# Mean nearest-neighbour distance of Zn2Al3InO8 (Cm) as a function of share of Al replaced by Ga

Zn2Al3InO8 (Cm): the share of Al replaced by Ga that gives a mean nearest-neighbour distance of 1.9511 Å within 0.0030 Å is sought. Each run uses PBE in VASP. The grid of settings is fixed at 0, 33.3, 66.7 and 100 %, so every run has to use one of these.

The first calculation, at 0 %, returns 1.9294 Å. Run one sat at the edge of the available settings and came out too low. With one side left to search, 66.7 % is next. Result: 1.9600 Å. The last two runs put the target at about 47 % on a straight line. The closest setting, 33.3 %, gives 1.9438 Å. Result of the search: no setting fits. The neighbours 33.3 % and 66.7 % bracket 1.9511 Å, but both lie outside the tolerance. Closest is 33.3 % with 1.9438 Å. A straight line through both results crosses 1.9511 Å at roughly 48 %.